Finding the pressure at which LaTiNO2 (Pmma) reaches a target volume per atom

Question: at which pressure does the volume per atom of LaTiNO2 (Pmma) reach 12.03 Å³, within 0.04 Å³? Calculations with r2SCAN in VASP 6.6.1 answer it. Runs are possible only at 0, 5, 10 and 15 GPa.

The first run, at 0 GPa, gives 12.31 Å³. Because pressure lowers the volume per atom, a value that is too high calls for a step toward 5 GPa. That run yields 12.01 Å³. This lies within the tolerance, so the search ends after two runs. Interpolation between the runs gives about 4.67 GPa for exactly 12.03 Å³.